At which strain along [1-100] under uniaxial stress does the density of InSe (R3m) come to 5.344 g/cm³, within 0.005 g/cm³? I used rev-vdW-DF2 calculations in VASP to find out. Calculations are possible at -2, -1, 0, +1 and +2 % only, and at no other setting.

The first run, at −1 %, gives 5.413 g/cm³.

So far the value is too high. Since stretching a crystal usually lowers its density, I moved to +1 %, which gives 5.366 g/cm³.

A straight line through the last two runs reaches the target at about +1.9 %. The nearest setting available is +2 %, which gives 5.345 g/cm³.

That result lies close enough to the target of 5.344 g/cm³, and the search stops after three runs.